The task was to determine at which share of Te replaced by S Sb2Te3 (single layer) has an ionisation energy of 4.93 eV to within 0.03 eV. I answered it with LDA runs in GPAW with local orbitals. The available settings are limited to 0, 33.3, 50 and 100 %, and I have no runs at any other value.

I began with a run at 0 %, which gave 4.84 eV.

I started at the end of the available range and got a value that was too low. That leaves only the settings on one side, and I continued with 33.3 %, which gave 4.94 eV. The result lies within the tolerance of the target, so no further runs are needed.